Finding the pressure that gives CdCu2SiSe2S2 (Fmm2) a chosen mean nearest-neighbour distance

The aim is to find the pressure at which the mean nearest-neighbour distance of CdCu2SiSe2S2 (Fmm2) reaches 2.284 Å, within 0.001 Å. Calculations with mBEEF in VASP 6.6.1 are used to answer this. At settings other than 0, 0.5, 1 and 2 GPa, no runs could be done.

A first run at 2 GPa results in 2.267 Å. Up to this point the value was too low. It is known that pressure usually brings the atoms closer together, so the search moved to 1 GPa and obtained 2.275 Å.

A linear estimate from the last two runs puts the target at about -0.12 GPa, so the next run is at 0 GPa, the nearest setting available. It gives 2.284 Å. This is within the tolerance, so the search ended after three runs.

The following table gives every run from this section in the order of calculation.

```
pressure (GPa),mean nearest-neighbour distance (Å)
2,2.267
1,2.275
0,2.284
```